For AlGa3SbAs3 (Cm), the question is which strain along [001] under uniaxial stress gives a mean nearest-neighbour distance of 2.4738 Å, to within 0.0006 Å. It is answered with PBEsol calculations in VASP. The choice of setting is confined to -1.6, -0.8, 0, +0.8 and +1.6 %.

First run: 2.4679 Å at −0.8 %.

So far the value is too low. It is known that stretching a crystal usually moves its atoms apart. Accordingly, 0 % is tried next and gives 2.4714 Å.

A straight line through the last two runs reaches the target at about +0.55 %. The nearest available setting is +0.8 %, which gives 2.4741 Å.

This is within the tolerance, so the search ends.